For 12 crystals that contain tungsten, LDA calculations in GPAW determine the density one crystal at a time until one matches 6.41 g/cm³ within 0.30 g/cm³.

Below, we list the mean atomic mass that is already known for each candidate.

```
candidate	structure	mean atomic mass (u)
K2HfWF12	Cmmm	42
WMoTe2Se2	P3m1	115
WMo	R-3m	140
TaNbWAsP2	Cm	99
WGe2	I4/mmm	110
Zr2TaWSi4	Pm	82
WMoTe2SeS	P3m1	108
Nb4WSi	P4/mcc	97
WMoC	P3m1	97
HfWC2	R-3m	97
Ca2ZnWO6	I4/m	43
NbWSi4	C2/m	65
```

For crystals that contain tungsten, earlier results link a higher mean atomic mass to a higher density in most cases, and the choice of the next candidate follows this trend. WMoC comes first and gives a density of 13.41 g/cm³. To bring the value down, the next candidate is K2HfWF12, with a lower mean atomic mass of 42 u. It gives 4.42 g/cm³. Since the value is too low, we move to a higher mean atomic mass and calculate NbWSi4 (65 u), which yields 7.87 g/cm³. Since the value is too high, we move to a lower mean atomic mass and calculate Ca2ZnWO6 (43 u), which yields 6.31 g/cm³. This crystal reaches the target of 6.41 g/cm³ within the tolerance, and the search stops.